# Searching over the pressure for a wanted volume per atom of CeIr5 (P6/mmm)

The task is to find the pressure at which CeIr5 (P6/mmm) has a volume per atom of 16.79 Å³. A deviation of 0.06 Å³ is allowed. Each run uses MACE-MPA-0 in MACE 0.3.16. Settings in between cannot be run. The allowed settings are 0, 5, 10, 15 and 20 GPa.

A first run at 5 GPa gives 17.38 Å³. So far the result is too high. Since pressure lowers the volume per atom, we move to 10 GPa. The result is 17.08 Å³.

Draw a straight line through the last two results. It meets the target near 14.8 GPa. The closest setting we can use is 15 GPa, which gives 16.81 Å³. The result agrees with 16.79 Å³ within the tolerance. The search ends after three runs.